# Tuning the basal-plane lattice thermal conductivity at 300 K of SiO2 (P3_121) by biaxial strain in the (0001) plane

Target: a basal-plane lattice thermal conductivity at 300 K of 4.91 W/(m K) for SiO2 (P3_121), within 0.08 W/(m K). Calculations with PET-OMat-S in UPET search over biaxial strain in the (0001) plane. The search is limited to runs at -1, 0, +1 and +2 %.

The first run, at 0 %, gives 4.43 W/(m K).

The value falls short of the target, and the right direction is not yet clear. At −1 %, the result is 4.92 W/(m K).

That is close enough to 4.91 W/(m K), within tolerance, so no further run is made.

Between runs, interpolation places exactly 4.91 W/(m K) near −0.98 %.